We look among 9 crystals of the Cu3Au type that contain tungsten for one with a volume per atom of 13.811 Å³, within 0.200 Å³. The volume per atom is calculated for one candidate at a time, with PBEsol in VASP.

Below, each candidate appears with its known mean atomic mass.

| candidate | mean atomic mass (u) |
|---|---|
| NbW3 | 161.11 |
| Zn3W | 95.00 |
| AgW3 | 164.85 |
| TaW3 | 183.12 |
| Fe3W | 87.84 |
| W3Mo | 161.87 |
| Co3W | 90.16 |
| PtW3 | 186.65 |
| Ru3W | 121.76 |

For crystals of the Cu3Au type that contain tungsten, mean atomic mass and volume per atom mostly rise together in earlier results. A higher mean atomic mass therefore suggests a larger volume per atom.

The search begins with W3Mo, which gives 15.899 Å³.

Too high, so a crystal with a lower mean atomic mass is tried: Ru3W, at 121.76 u, which gives 13.915 Å³.

This is the crystal sought. In total, two runs were made.